**Locating a target formation energy within a set of crystals that contain gallium**

Among 12 crystals that contain gallium, we searched for one with a formation energy of -0.2561 eV/atom, within 0.0500 eV/atom, calculating one candidate at a time with UPET 0.3.1 at the PET-OMAD-S level. The mean atomic mass of each candidate, which was already known, is listed in the following table.

| candidate | mean atomic mass (u) |
|---|---|
| YGaN2 (P-4m2) | 46.7 |
| AlGaIn2Sb4 (Pm) | 101.7 |
| AlGa2In2P5 (R3m) | 55.1 |
| Y2ScGaN4 (R-3m) | 43.6 |
| GaGeSbSe4 (I-4m2) | 82.9 |
| Al3Ga2As5 (R3m) | 59.5 |
| GaAu2Si2B (P-6m2) | 88.4 |
| Ti2AlGa (Pmmm) | 48.1 |
| Ga4SbAs2P (R3m) | 72.7 |
| Sc4ZnGa2Ru (R-3m) | 60.7 |
| Zn3GaN4 (P-43m) | 40.2 |
| ScGa2InN4 (P4mm) | 44.4 |

For crystals that contain gallium, earlier results indicate that the formation energy is mostly higher where the mean atomic mass is higher. We use this to guide the choice. We began with Ti2AlGa, whose formation energy comes out as -0.4682 eV/atom. With the result below the target, we turned to AlGa2In2P5, whose mean atomic mass of 55.1 u is higher, and found -0.3247 eV/atom. On a linear estimate from the two most recent results, the target corresponds to a mean atomic mass near 58.4 u. The closest remaining candidate is Al3Ga2As5, at 59.5 u. Its result is -0.3821 eV/atom. For Al3Ga2As5, the result moved away from the target rather than toward it, indicating that more than the mean atomic mass is at play. Since the result falls short of the target, we moved to a higher mean atomic mass and calculated Sc4ZnGa2Ru (60.7 u), obtaining -0.5922 eV/atom. Contrary to the rule of thumb, the result for Sc4ZnGa2Ru moved away from the target, which shows that the mean atomic mass alone does not determine the outcome. Being too low, this led us to a candidate with a higher mean atomic mass, namely Ga4SbAs2P (72.7 u), for which the calculation gives -0.2512 eV/atom. Since this lies within the tolerance, this crystal is the one that was looked for, and five runs were needed in all.